**Adjusting strain along [110] under uniaxial stress to set the static permittivity of Cs2LiYCl6 (Fm-3m)**

The question was at which strain along [110] under uniaxial stress the static permittivity of Cs2LiYCl6 (Fm-3m) reached 10.58, within 0.08. It was answered with PBEsol calculations in the unnamed plane-wave code. Runs were available for -1, 0, +1 and +2 %, and only for these.

The first run, at 0 %, gave 10.09.

The first value fell short of the target, and a second run at −1 % was needed to find the direction. It gave 9.96.

The step had moved away from the target. The next run was therefore at +1 %, on the other side, and gave 10.36.

A linear estimate from the last two runs put the target at about +2.1 %. The run was made at +2 %, the closest setting available, and gave 10.77.

Neither +1 % nor +2 % gave a result within the tolerance, although the target of 10.58 lay between their results and no available setting lay between them. The closest result was 10.77, for +2 %. A straight line between the two results reached the target at about +1.5 %.